### Searching crystals of four elements for a target effective hole mass

Which of 11 crystals of four elements has an effective hole mass of 2.397 mₑ, within 0.080 mₑ? The effective hole mass is calculated with PBE in CP2K 2026.2, one candidate at a time.

Known band gaps of the candidates, from earlier calculations:

| candidate | band gap (eV) |
|---|---|
| ScAl2Ga3As6 (P3m1) | 0.7 |
| ScAlGa4N6 (P3m1) | 2.2 |
| Al6SbAs3P2 (P31m) | 1.6 |
| ZrHfTi2O8 (P-1) | 2.1 |
| MgSc2SnO6 (P-6m2) | 1.1 |
| CaMg2CdS4 (Cm) | 2.3 |
| AlIn3As2P2 (Amm2) | 0.4 |
| K3PSe2S2 (Fmm2) | 2.0 |
| LaYH2O4 (Pm) | 4.0 |
| LaScTa2O8 (C2) | 3.6 |
| Li2AlInSe4 (I-4) | 2.1 |

For crystals of four elements, earlier results link a larger band gap mostly to a larger effective hole mass. The next candidate is picked accordingly.

The first run, for ScAl2Ga3As6, gives 0.239 mₑ. Too low, hence LaScTa2O8, with band gap 3.6 eV, which is larger. It gives 2.353 mₑ. The result meets 2.397 mₑ within the tolerance, and this crystal is the one looked for.